Identification of a crystal with a target band gap among crystals that contain gallium

Which of the 14 crystals that contain gallium has a band gap of 3.6 eV? A result within 0.2 eV is accepted, and the band gap is obtained for each candidate separately from SCAN+rVV10 calculations in VASP. Below, each candidate is listed together with its known mean atomic mass.

| candidate | structure | mean atomic mass (u) |
|---|---|---|
| MgGaInS4 | R3m | 48 |
| Ga3InAs4 | P-43m | 78 |
| MgGaInSe4 | R3m | 75 |
| GaAu5P | P4/mmm | 155 |
| LaGaO3 | R-3c | 51 |
| AlGaO3 | Cmc2_1 | 29 |
| Ga6Mo | Fm-3m | 73 |
| AlGaTe5 | I-4 | 105 |
| GaInSbAs | P3m1 | 95 |
| GaAs | zinc blende | 72 |
| GaAgO2 | I-42d | 52 |
| YGaO3 | R-3c | 41 |
| AlGaBP3 | P3m1 | 33 |
| Al5GaAs6 | P-4m2 | 55 |

Earlier results for crystals that contain gallium show a tendency for a higher mean atomic mass to go with a smaller band gap, and this tendency guides the search.

The search is begun with AlGaBP3, for which 1.3 eV is obtained. The value lies below the target. A candidate with a lower mean atomic mass is therefore needed, and AlGaO3, with 29 u, is calculated, giving 3.7 eV. The crystal sought has thus been found, after two runs.